**Search over share of S replaced by Se for a set lattice parameter a of SiS2 (CdI2 type)**

The question is which share of S replaced by Se brings the lattice parameter a of SiS2 (CdI2 type) to 3.53 Å, within 0.01 Å. Calculations with rVV10 in VASP 6.6.1 answer it. Runs are possible only at 0, 25, 50, 87.5 and 100 %.

Run one is at 0 %. It gives 3.33 Å.
The first setting lay at the edge of the range. The resulting value was too low. The search could only continue in one direction. It continued with 50 %. The value there is 3.44 Å.
A straight line through the last two results points to roughly 91 %. The next run uses 87.5 %, the nearest setting. It yields 3.53 Å.
This matches the target within the tolerance. The search ends here.